# Finding the biaxial strain in the (100) plane that gives CsSrCl3 (Cmcm) a target minimum direct gap

The question is at which biaxial strain in the (100) plane the minimum direct gap of CsSrCl3 (Cmcm) reaches 5.22 eV, within 0.01 eV. I answered it with PBEsol calculations in GPAW 26.7.0. You can't pick an arbitrary value here. Runs are possible only at -0.75, 0, +0.75 and +1.5 %.

I started at 0 %, which gives 5.33 eV.

Too high, but a single run doesn't show the trend. A second run at +1.5 % gives 5.22 eV.

That is within the tolerance, so the search stops here.